Here the task is to find which pressure gives YScAlN3 (Amm2) a band gap of 0.30 eV, within 0.01 eV, and PBE calculations in CP2K do the work. The starting point is a set of structures relaxed with r2SCAN, a different method from the one behind these results. Keep in mind, though, that runs are possible at 0, 4, 8 and 12 GPa and nowhere in between.

The first run is at 0 GPa, and it comes out at 0.39 eV. The first run lay at the limit of the available settings, and its value is too high. Of the settings left, 4 GPa is taken next. The result is 0.36 eV. A straight line through the last two runs reaches the target at about 12.0 GPa. The nearest setting we can use is 12 GPa, and it gives 0.30 eV. This lands close enough to 0.30 eV, so we are done after three runs.